The aim is to find the share of Se replaced by S at which the lattice parameter b of MgZn2CdSe4 (Cm) reaches 4.1039 Å, within 0.0100 Å. This is determined by calculations with PBEsol in VASP. Only the settings 0, 25, 50, 75 and 100 % can be used for the runs.

An initial calculation at 100 % resulted in 3.9133 Å. A value that was too low was obtained with the first run, which used an extreme setting. Settings on one side only are left to be tried. 50 % was run next and yielded 4.0326 Å. A straight line through the last two runs reaches the target at about 20 %. The nearest available setting, 25 %, gave 4.0634 Å. The change was in the right direction but insufficient, and 0 % was therefore tried next, yielding 4.1073 Å. With this result inside the tolerance, the search was concluded after four runs.